**Choice of pressure for a target lattice parameter a of NbSiC2 (P6_3mc)**

The aim is to find the pressure at which the lattice parameter a of NbSiC2 (P6_3mc) reaches 3.20 Å, within 0.01 Å. Calculations with rVV10 in the unnamed code are used. Calculations are available only at 0, 4, 8, 12 and 16 GPa.

At 0 GPa, the first run yields 3.24 Å. The current value is too high, and pressure usually shortens the lattice parameters. The search therefore moves to 4 GPa, which yields 3.22 Å.

A straight line through the two latest results meets the target near 8.0 GPa, so 8 GPa is run next. It gives 3.20 Å. With the target of 3.20 Å met within tolerance, no further run is needed. The search took three runs.